Target: an electron affinity of 3.95 eV, within 0.08 eV, among 11 films with (110) faces. Candidates are computed in turn with PBEsol in GPAW 26.7.0.

The table lists the mean nearest-neighbour distance of each candidate, as known from earlier calculations.

| candidate | crystal structure | film | mean nearest-neighbour distance (Å) |
|---|---|---|---|
| Cs2PtBr6(110) | Fm-3m | 15.0 Å | 2.7444 |
| SnO2(110) | rutile | 6.8 Å | 2.0088 |
| HfTiO4(110) | I4_1md | 4.7 Å | 1.8608 |
| TaAlO4(110) | I4_1md | 9.2 Å | 1.8733 |
| GaBi(110) | zinc blende | 4.5 Å | 2.7051 |
| KNaLi2Te2(110) | Pmma | 4.6 Å | 2.8146 |
| BaCaTe2(110) | – | 10 Å, Ca at the surface | 3.1834 |
| InN(110) | zinc blende | 5.3 Å | 2.0847 |
| PbSnS2(110) | P4/mmm | 8.8 Å | 2.7987 |
| MgSe(110) | zinc blende | 4.2 Å | 2.4975 |
| In3As2P(110) | C222_1 | 11.4 Å | 2.5890 |

Since a larger mean nearest-neighbour distance has mostly meant a smaller electron affinity for films with (110) faces in earlier results, the next candidate is picked by its mean nearest-neighbour distance. Starting with InN(110), the calculated electron affinity is 4.60 eV. The result is too high. Next comes In3As2P(110), whose mean nearest-neighbour distance is larger (2.5890 Å). It gives 4.00 eV. This crystal fits the target, so the search stops here.